Finding the strain along a shortest lattice vector under uniaxial stress that gives MoS2 (single layer) a chosen minimum direct gap

The task: find the strain along a shortest lattice vector under uniaxial stress at which MoS2 (single layer) has a minimum direct gap of 2.228 eV, to within 0.010 eV. We compute with HSE06 in VASP. A relaxation with PBE provides the crystal structures used here. Only -2, -1, 0, +1 and +2 % are available as settings for the runs.

A first run at 0 % returns 2.149 eV. The value is too low. A single run cannot show the direction, so a second run at -1 % follows and gives 2.201 eV.

The direction is right, the step too small. At -2 %, further on, we obtain 2.254 eV. No available setting meets the tolerance. The neighbours -2 % and -1 % bracket the target 2.228 eV, and -2 % comes closest with 2.254 eV. Linear interpolation between them puts the target at about -1.5 %.